Runs in the unnamed code with rVV10 are used to find the strain along [001] under uniaxial stress at which the minimum direct gap of Sb2Se3 (Pnma) comes to 0.774 eV, to within 0.006 eV. No setting other than -2, -1, 0, +1 and +2 % can be run.

A first run is made at 0 %. It gives 0.757 eV.

Too low. The direction is not yet known, so a second run is made at +1 %. It gives 0.786 eV.

The results for 0 % and +1 % lie on either side of 0.774 eV. These are adjacent settings, so there is nothing left to try, and neither is within the tolerance. Of the two, +1 % comes closer with 0.786 eV. Interpolating linearly gives about +0.6 % for the target.